# How to tune the lattice parameter a of W (bcc) through the pressure

Here we search for the pressure that gives W (bcc) a lattice parameter a of 3.118 Å, to within 0.002 Å. The calculations are done with revTPSS, using VASP 6.6.1. It helps to know from the start that runs are possible only at 0, 5, 10 and 15 GPa and at no setting in between.

The search starts at 0 GPa, where the result is 3.162 Å. Let us use what we know from physics. The current value is too high, and pressure usually shortens the lattice parameters. That points us toward 5 GPa, and the calculation gives 3.147 Å.

If we draw a straight line through the last two results, it meets the target at roughly 14.7 GPa. We take the closest available setting, 15 GPa, and get 3.118 Å. We have reached 3.118 Å within the tolerance, and the search ends here.

The following table gathers the runs we have just walked through, from first to last.

<table>
<tr><th>pressure (GPa)</th><th>a (Å)</th></tr>
<tr><td>0</td><td>3.162</td></tr>
<tr><td>5</td><td>3.147</td></tr>
<tr><td>15</td><td>3.118</td></tr>
</table>